Calculations with MACE-MPA-0+D3(BJ) in MACE were made, one candidate at a time, to find which of 9 crystals of space group C222_1 had a formation energy of -1.911 eV/atom within 0.080 eV/atom. Earlier calculations had already given the volume per atom of every candidate. These values are listed below.

```
candidate,volume per atom (Å³)
AlInBAs2P,20.57
Ga2InAs3,24.79
Na2ZnSiO4,12.85
AlGaInP3,22.05
Na2ZnPbO4,15.84
Na2ZnGeO4,13.61
Sc3TaO7,11.72
Li2CdSiO4,11.83
Na2ZnSnO4,15.02
```

For crystals of space group C222_1, a larger volume per atom had mostly gone with a higher formation energy in earlier results, and this was used to decide which candidate to try.

First, AlGaInP3 was calculated: -0.372 eV/atom. Being too high, the result pointed to a smaller volume per atom. Na2ZnPbO4 (15.84 Å³) was calculated next and gave -1.450 eV/atom. Drawing a straight line through the last two results gave a volume per atom of about 13.18 Å³. Na2ZnSiO4, at 12.85 Å³, was closest among those left and gave -2.327 eV/atom. A straight line through the last two results put the target at a volume per atom of about 14.27 Å³. Of the candidates left, Na2ZnGeO4 came nearest, at 13.61 Å³, and gave -1.899 eV/atom. This was the crystal that was sought, and the search stopped after four runs.